**Finding the biaxial strain in the (0001) plane at which ZrHfTeSe3 (P3m1) attains a chosen mean nearest-neighbour distance**

The aim here is to find at which biaxial strain in the (0001) plane the mean nearest-neighbour distance of ZrHfTeSe3 (P3m1) comes to 2.711 Å, within 0.001 Å. I answer this with r2SCAN+D3(BJ) calculations in VASP. Calculations can be carried out only at the following settings: -1.5, -1, -0.5 and 0 %.

I started the search at -0.5 %, which gave 2.707 Å. It is known that stretching a crystal usually moves its atoms apart. As my value so far was too low, I moved to 0 %, where the calculation gave 2.711 Å. With this value inside the tolerance, I stopped the search after two runs in total.